This section determines the strain along [100] under uniaxial stress at which In2TeS (Ima2) has a volume per atom of 29.83 Å³, to within 0.02 Å³, using r2SCAN calculations in VASP. I could run the calculations only at the following settings: -1, 0, +1 and +2 %.

A first run at -1 % resulted in 29.71 Å³. The last result was too low, and because stretching a crystal usually gives it more volume, the following run used +1 %. It returned 29.98 Å³. According to a linear estimate, the target lies at about -0.1 %. The run at 0 %, as close to this as the settings allow, gave 29.84 Å³. The result meets the target of 29.83 Å³ within the tolerance, which ended the search after three runs.